Search over share of Ni replaced by Pd for a target lattice parameter b of Cs2Ni3Se4 (Fmmm)

At which share of Ni replaced by Pd does the lattice parameter b of Cs2Ni3Se4 (Fmmm) reach 11.27 Å, within 0.03 Å? Calculations with PBE in VASP answer this. Runs are possible only at 0, 33.3, 66.7 and 100 %.

The search begins at 66.7 %, which gives 10.89 Å. The value is below the target. With one point the direction is unknown. A second run at 33.3 % gives 10.79 Å. The value moved away from the target, so the direction was wrong. A run on the other side, at 100 %, gives 11.28 Å. This meets the target of 11.27 Å. The search took three runs.